Among 11 crystals of three elements, one with a Young's modulus of 55 GPa is wanted, to within 4 GPa. The Young's modulus is obtained for each candidate in turn with PBE+D3(BJ), using CP2K 2026.2.

Values of the mean nearest-neighbour distance for all candidates, obtained in earlier calculations, are collected in the table below.

```
candidate  structure  mean nearest-neighbour distance (Å)
Al4BiSb3        Pmm2                               2.6770
Cs3I2Br         C2/m                               3.8506
CsBiO2          R-3m                               2.6263
Au2ICl          Amm2                               2.5682
In4SbP3        I-42m                               2.5951
Al2SbAs         P3m1                               2.5192
Al4SbP3        P-43m                               2.4142
Al4AsP3          R3m                               2.3712
BPO4             I-4                               1.4864
GePb4C3        P-43m                               2.4188
RbBiO2          R-3m                               2.5773
```

Earlier results for crystals of three elements show that those with a larger mean nearest-neighbour distance mostly have a lower Young's modulus. This trend, which holds for crystals of three elements, guides the choice of candidates. Beginning with Al4SbP3, the result is 106 GPa. The result is above the target, which points to a crystal with a larger mean nearest-neighbour distance. Al4BiSb3, whose mean nearest-neighbour distance is 2.6770 Å, gives 73 GPa. This is too high, so the next candidate has a larger mean nearest-neighbour distance: Cs3I2Br, with 3.8506 Å. It gives 19 GPa. Summary of the unsuccessful search: according to the rule used and the results to date, the required mean nearest-neighbour distance lies between 2.6770 Å and 3.8506 Å. No candidate left untried falls in that range. Closest value: 73 GPa, obtained for Al4BiSb3.